### The biaxial strain in the (001) plane at which Co2NiRuSi8 (P2/m) reaches a given strain normal to the plane

We look for the biaxial strain in the (001) plane that brings the strain normal to the plane of Co2NiRuSi8 (P2/m) to −0.5 %. A deviation of 0.1 % is allowed. The method is PET-OMat-S, in UPET 0.3.1. The choice of setting is limited to -1, -0.5, +0.5 and +1 %.

The calculation at +1 % comes first. It gives −1.0 %. The value so far is too low. We know that a crystal that is stretched in a plane usually gets thinner across it. So the next setting is −0.5 %. It gives 0.7 %. The last two runs give a straight line. It reaches the target at about +0.56 %. We run at +0.5 %, the nearest setting, and get −0.5 %. That is close enough. The search took three runs.